The aim was to find the shear strain between [100] and [001] at which the mean nearest-neighbour distance of Fe3Co2Ni (P4/mmm) reached 2.378 Å, within 0.002 Å. This was done with PBEsol calculations in VASP 6.6.1. The calculations were restricted to the settings 0, +1.8, +3.6 and +5.4 %, and no other values were accessible.

At 0 %, the first run gave 2.420 Å. Since the first run was at the limit of the range and gave too high a value, every remaining candidate lay on one side of it. The following run used +3.6 % and returned 2.391 Å.

A linear estimate from the last two runs put the target at about +5.2 %, so the next run was made at the nearest available setting, +5.4 %. It gave 2.377 Å. The result lay within the tolerance of the target, so the search for 2.378 Å was complete after three runs.